At which pressure does the change in volume per atom of GaInN2 (P3m1) reach −3.559 %, within 0.200 %? PET-MAD-S 1.6 calculations in UPET 0.3.1 answer this. You can run the calculation at 2, 4, 6 and 8 GPa, but at no other setting.

The run at 2 GPa comes first and returns −1.223 %.

Since the first run, at an extreme setting, came out too high, the search can only move in one direction. 4 GPa is next and yields −2.368 %.

The linear estimate from the last two runs is about 6.1 GPa, so the next run is at 6 GPa, the closest available setting: −3.446 %.

The result is close enough to −3.559 %, and the search ends here.